The aim is to find the share of In replaced by Al that brings the band gap of In4BP5 (Cm) to 1.96 eV, to within 0.05 eV. Each run is a calculation with HSE06@PBE in GPAW. Structural relaxation was done beforehand with r2SCAN, a different method from that of the calculations themselves. Calculations are available only at 0, 25, 50, 75 and 100 %.

At 50 %, the first calculation gives 1.54 eV. Too low so far. A second run at 0 % is needed to see which way to go, and it gives 1.00 eV.

A straight line through the last two runs reaches the target at about 89 %. The nearest available setting is 100 %, which gives 1.94 eV. The target is reached within the tolerance, and the search finishes here.